Among 9 crystals of the NiAs type, one with an elastic constant C13 of 327 GPa (tolerance 3 GPa) is wanted. Candidates are calculated singly with PBE in VASP 6.6.1.

Known values of mean nearest-neighbour distance from earlier calculations are collected here for all candidates.

| candidate | mean nearest-neighbour distance (Å) |
|---|---|
| TiAs | 2.6110 |
| TcN | 2.1526 |
| AuHg | 2.8399 |
| NbCu | 2.4849 |
| TiCu | 2.4792 |
| ZrN | 2.2994 |
| PtSb | 2.7871 |
| PtBi | 2.8486 |
| FeSe | 2.5254 |

For crystals of the NiAs type, earlier results link a larger mean nearest-neighbour distance to a lower elastic constant C13 in most cases. This trend guides which candidate is tried next.

The first candidate is AuHg, with an elastic constant C13 of 46 GPa. The value falls short. TcN, with a smaller mean nearest-neighbour distance of 2.1526 Å, is tried next and gives 327 GPa. After two runs, TcN reaches 327 GPa and so matches 327 GPa.